Which of these 9 crystals that contain aluminium has a band gap of 0.451 eV, to within 0.100 eV? To find out, we calculate the band gap for one candidate at a time, using PW91 in Quantum ESPRESSO. These calculations did not relax the structures themselves. The structures had already been relaxed with PBE.

The table below lists the mean atomic mass of each candidate, which is already known:

| candidate | mean atomic mass (u) |
|---|---|
| Sc3Al2N5 (Immm) | 26 |
| LaLuAl2O6 (I-42m) | 46 |
| Al2B3PN4 (Imm2) | 17 |
| AlIn2SbAs2 (P3m1) | 88 |
| ScAlN2 (P4/mmm) | 25 |
| AlIn6 (C2/m) | 102 |
| AlGaBN3 (P3m1) | 25 |
| AlGa2SbAs2 (Imm2) | 73 |
| Sc5AlN6 (C2/m) | 28 |

Earlier results for crystals that contain aluminium show that those with a higher mean atomic mass mostly have a smaller band gap. We can use this to guide our choice among the candidates.

To begin, we calculate LaLuAl2O6 and obtain a band gap of 3.956 eV. The result is above the target. Moving to a higher mean atomic mass leads to AlIn6, whose mean atomic mass is 102 u. The calculation gives 0.000 eV. The last two results define a straight line, and that line meets the target at a mean atomic mass of about 96 u. Of the remaining candidates, AlIn2SbAs2, with 88 u, is the best match. It gives 0.000 eV. Too low. So the next pick has a lower mean atomic mass. AlGa2SbAs2, with 73 u, gives 0.192 eV. Here the search stops without a result. If we follow the rule that guided it and look at the values gathered so far, the mean atomic mass we are after should be between 46 u and 73 u. No untried candidate sits inside those bounds. Of all the crystals we computed in four runs, AlGa2SbAs2 came closest, with a value of 0.192 eV.